Question: at which biaxial strain in the (001) plane does the volume per atom of MnFe2Co2Ni7 (Amm2) reach 10.303 Å³, within 0.020 Å³? Calculations with PBEsol in VASP 6.6.1 answer it. Only the settings -3.6, -2.4, -1.2 and 0 % are available for runs.

At 0 % the first run gives 10.643 Å³. -2.4 % is chosen next, because the value is too high and stretching a crystal usually gives it more volume. It gives 10.297 Å³. At -2.4 % the value is 10.297 Å³, which meets the target of 10.303 Å³. The search took two runs. Exactly 10.303 Å³ would lie at about -2.36 %, by interpolation between runs.